This search targets a band gap of 3.11 eV, within 0.01 eV, for Li2S (antifluorite). The variable is the volume per atom, and PBEsol+D3(BJ) calculations in VASP supply each value. Runs are available at 13.658, 13.942, 14.227, 14.796, 15.067 and 15.498 Å³ and at no other settings.

We begin at 14.227 Å³ and obtain 3.15 eV. This is too high, and a single run does not show which way to go, so a second run follows at 13.942 Å³. It gives 3.13 eV. A straight line through the last two runs reaches the target at about 13.66 Å³. The nearest available setting is 13.658 Å³, and it gives 3.11 eV. This is within the tolerance of the target value, so the search ends.